For Sc2Sb2Te3Se3 (Pm), the question was at which pressure its lattice parameter b would equal 3.926 Å, to within 0.004 Å. Runs with HSE06+D3 in VASP 6.6.1 were made to answer it. The calculations were restricted to the settings 0, 1, 2 and 4 GPa, and no other values were accessible.

At 0 GPa, the first run gave 4.006 Å. The result up to this point had been too high. As pressure usually shortens the lattice parameters, 2 GPa lay on the side that should correct this, and it gave 3.960 Å.

A straight line through the last two runs reached the target at about 3.5 GPa. The nearest available setting was 4 GPa, which gave 3.925 Å. The search was therefore finished, having reached 3.926 Å within the tolerance.